Transverse strain of SiSn (Imm2) as a function of strain along [100] under uniaxial stress

Target for SiSn (Imm2): transverse strain of −0.46 %, tolerance 0.05 %. The setting varied is strain along [100] under uniaxial stress. Calculations use PBEsol in VASP 6.6.1. The grid of settings is fixed at -2, -1, +1 and +2 %, so every run has to use one of these.

Run 1: −2 %, result 0.46 %. As a crystal that is stretched in one direction usually shrinks across it, a value that is too high calls for a step toward −1 %. That run gives 0.23 %. Drawing a line through the last two results gives about +2.0 %. At +2 % the result is −0.46 %. This is within tolerance of the target, so the search ends.